Fermi velocity search among crystals that contain copper

Search among 14 crystals that contain copper for a Fermi velocity of 2.505 ×10⁵ m/s (tolerance 0.300 ×10⁵ m/s). Each candidate run separately, PBE in Quantum ESPRESSO 7.5. Earlier calculations give the following volume per atom for the candidates.

| candidate | volume per atom (Å³) |
|---|---|
| Ni2CuIr (Pmmm) | 12.2 |
| CoCu2Pt (Cmmm) | 12.9 |
| AlNiCu (P3m1) | 12.5 |
| MgCuPCl (Pmm2) | 22.7 |
| NiCu (P4/nmm) | 11.4 |
| CuAuSn2 (P-3m1) | 21.4 |
| CuAu3 (Cu3Au type) | 16.5 |
| CuRu (C2/m) | 13.0 |
| YCu (CsCl type) | 21.0 |
| Cu2Pt (Immm) | 13.3 |
| NiCu2Ag (F-43m) | 13.2 |
| Cu3Au (Cu3Au type) | 13.5 |
| CaCuO2 (P4/mmm) | 12.0 |
| AlCuAgPt (Pmmm) | 14.8 |

Previous results for crystals that contain copper: larger volume per atom, mostly higher Fermi velocity. Used to order the candidates. Began with Cu3Au, which gives 8.549 ×10⁵ m/s. Too high, so the search moves to a smaller volume per atom. NiCu, with 11.4 Å³, gives 2.591 ×10⁵ m/s. This crystal fits. No further candidates checked.